We want the share of N replaced by P that brings the Debye temperature of AlN (wurtzite) to 497.64 K, give or take 7.00 K. Calculations with PET-OMAD-S, run in UPET, are used to find it. We can run at 0, 16.7, 66.7, 83.3 and 100 % and at no other settings.

A first calculation at 66.7 % comes out at 584.21 K. That is too high, and one run does not show which way to go, so a second run is made at 16.7 %. It gives 797.79 K. On a straight line through the last two results, the target would lie at about 87 %. The nearest setting to hand is 83.3 %. It gives 521.02 K. That step helped but fell short, and the next run goes on to 100 %. Result: 502.37 K. With 502.37 K at 100 %, the target of 497.64 K is met, and the search ends after four runs.